Which of these 12 crystals that contain arsenic reaches a bulk modulus of 31.7 GPa, to within 3.0 GPa? To find out, we run MACE-MPA-0 calculations in MACE 0.3.16, one crystal after another.

Here is the mean nearest-neighbour distance for each candidate, as found in earlier calculations.

```
candidate          mean nearest-neighbour distance (Å)
GaInAs2 (P-4m2)                                 2.5774
AlIn4As2P3 (Cm)                                 2.5234
AlIn5As6 (Cm)                                   2.5940
Al8Sb4AsP3 (R3m)                                2.4640
Al2GaIn2As5 (R3m)                               2.5251
Al2GaIn9As12 (Cm)                               2.5990
Fe3Ir3AsP2 (Pm)                                 2.3071
Al4Bi3AsO12 (R3m)                               1.9218
Rb2Ca2SbAs (P4mm)                               3.2314
In6AsP5 (P3m1)                                  2.5917
MgCdGe2As4 (I-4)                                2.5244
CdAgAsO4 (Cmcm)                                 1.8884
```

For crystals that contain arsenic, earlier calculations suggest that as mean nearest-neighbour distance rises, bulk modulus tends to fall. The choice of the next candidate follows this trend.

The first candidate is Al2GaIn2As5, and its bulk modulus comes out at 61.8 GPa.

The result is above the target. Next is Al2GaIn9As12, whose mean nearest-neighbour distance is larger at 2.5990 Å, and it comes out at 54.5 GPa.

We need to come down, so we try Rb2Ca2SbAs, whose mean nearest-neighbour distance of 3.2314 Å is larger. The calculation gives 22.3 GPa.

This is where the search stops. Judging by the results and the guiding rule, a matching crystal would have a mean nearest-neighbour distance somewhere between 2.5990 Å and 3.2314 Å. Among the candidates not yet tried, none lies there. The closest result so far is 22.3 GPa, for Rb2Ca2SbAs.